Which of these 12 crystals of space group C222_1 has a mean nearest-neighbour distance of 2.08 Å, within 0.04 Å? We calculate the mean nearest-neighbour distance one candidate at a time with PBEsol in VASP 6.6.1.

Here is the mean atomic mass of each candidate, which we already know:

| candidate | mean atomic mass (u) |
|---|---|
| Ga3SbAs2 | 80.1 |
| LaGaSb2 | 113.0 |
| BaTiO3 | 46.6 |
| ScGaSb2 | 89.5 |
| Lu3TaO7 | 74.4 |
| Ga2InP3 | 57.9 |
| TiO2 | 26.6 |
| Li2HgGeO4 | 43.9 |
| Na2CdSiO4 | 31.3 |
| Na2MgSiO4 | 20.3 |
| In3As2P | 87.5 |
| AlIn2B2Sb5 | 88.7 |

Previous calculations on crystals of space group C222_1 show a pattern: where the mean atomic mass is higher, the mean nearest-neighbour distance is mostly larger as well. This steers our choice.

The search opens with Ga3SbAs2. Its mean nearest-neighbour distance is 2.49 Å. That is too high, so we moved to a crystal with a lower mean atomic mass: Li2HgGeO4, at 43.9 u. It gives 1.87 Å. A straight line through the last two results puts the target at a mean atomic mass of about 56.2 u. Of the candidates left, Ga2InP3 comes closest, with 57.9 u, and it gives 2.39 Å. The straight line through the last two results reaches the target at a mean atomic mass of about 49.6 u, so BaTiO3, with 46.6 u, is next. It comes out at 2.08 Å. That matches the target of 2.08 Å, so this crystal is our answer and the search is done.